### Volume per atom of TaMo6 (Fmmm) as a function of strain along [010] under uniaxial stress, and where it meets the target

The task was to find, by calculation with PET-MAD-S 1.6 in UPET, the strain along [010] under uniaxial stress at which TaMo6 (Fmmm) has a volume per atom of 16.14 Å³ within 0.01 Å³. Keep in mind that we can run it at 0, +1, +2 and +3 %, and at no other setting.

The first run was at 0 %, with a result of 16.07 Å³.

The value so far is too low. Since stretching a crystal usually gives it more volume, the next setting belongs on the side that corrects this, so I tried +1 %, which gives 16.14 Å³. That meets the target within the tolerance, so there was no need to go further. In all, the search used two runs.